Matching a target mean nearest-neighbour distance among crystals of space group P2/m

Here we search 11 crystals of space group P2/m for a mean nearest-neighbour distance of 3.96 Å, to within 0.07 Å. Each candidate is calculated in turn with PBE, using GPAW 26.7.0. Already known for all candidates is the mean atomic mass, listed below.

| candidate | mean atomic mass (u) |
|---|---|
| ScAlGa2N4 | 33 |
| HfV3O8 | 38 |
| CoCu2Ag | 73 |
| Cs5RbI6 | 126 |
| BaSrCd4Sb4 | 116 |
| Cs5RbCl6 | 80 |
| Mn3ZnF8 | 32 |
| Nb3MoSi8 | 50 |
| NiMo | 77 |
| InCu7O4 | 52 |
| ZrTi2MoC4 | 41 |

In earlier results for crystals of space group P2/m, a larger mean nearest-neighbour distance mostly came with a higher mean atomic mass, so the mean atomic mass serves as a guide. The first candidate is HfV3O8, with a mean nearest-neighbour distance of 1.94 Å. Below target. Next is BaSrCd4Sb4, chosen for its higher mean atomic mass (116 u), and it gives 3.02 Å. The result is below the target. Moving to a higher mean atomic mass, we try Cs5RbI6 (126 u), which gives 3.99 Å. This crystal fits the target, and the search ends here.